**Band gap of CrBrO (single layer) as a function of biaxial strain in its plane**

Search log for CrBrO (single layer): which biaxial strain in its plane gives a band gap of 0.43 eV, with a tolerance of 0.01 eV? Each point is a PBEsol calculation in VASP 6.6.1. Of all possible settings, only -3, -1.5, 0, +1.5 and +3 % can be used in a run.

First run at 0 %: 0.47 eV. That is too high, and one run does not show which way to move, so a second run goes at -1.5 %. It gives 0.43 eV. This meets the tolerance. Search finished.